The aim is to find which of 11 crystals that contain oxygen has a band gap of 2.095 eV, within 0.100 eV. The band gap is calculated for one candidate at a time with BLYP+D3 in SIESTA. The following table gives the known mean atomic mass of every candidate.

```
candidate            mean atomic mass (u)
Mg3ZnO4 (Cmmm)                       25.3
Cs2Rb2Br2O (I4/mmm)                  87.5
SiO2 (rutile)                        20.0
ZnO (rock salt)                      40.7
SiGeSnO6 (P1)                        35.0
ZnCdO2 (Cmmm)                        52.4
Al2GaInO6 (R3)                       33.5
CaZn2CdO4 (Amm2)                     43.4
Mg2Zn3Cd2O7 (R3m)                    41.5
Rb2K2Br2O (I4/mmm)                   60.7
MgZn3O4 (Pmm2)                       35.6
```

For crystals that contain oxygen, a higher mean atomic mass has in earlier results usually been accompanied by a smaller band gap. The next candidate was selected accordingly.

1. The first candidate is Rb2K2Br2O, with a calculated band gap of 0.915 eV.
2. The result lies below the target, so CaZn2CdO4, whose mean atomic mass is lower at 43.4 u, is calculated next. It yields 0.976 eV.
3. To raise the result, a candidate with a lower mean atomic mass is selected: Al2GaInO6 (33.5 u), giving 2.821 eV.
4. A straight line through the last two results puts the target at a mean atomic mass of about 37.4 u. Of the remaining candidates, MgZn3O4 comes nearest, with 35.6 u, and gives 1.429 eV.
5. Since the result is too low, SiGeSnO6 is chosen next for its lower mean atomic mass of 35.0 u. Its calculated value is 2.450 eV.

The search ended without a result. On the evidence of the computed values and the rule that guided the selection, the sought crystal would have a mean atomic mass between 35.0 u and 35.6 u, but none of the remaining untried candidates falls within that range. The closest value obtained was that of SiGeSnO6, at 2.450 eV.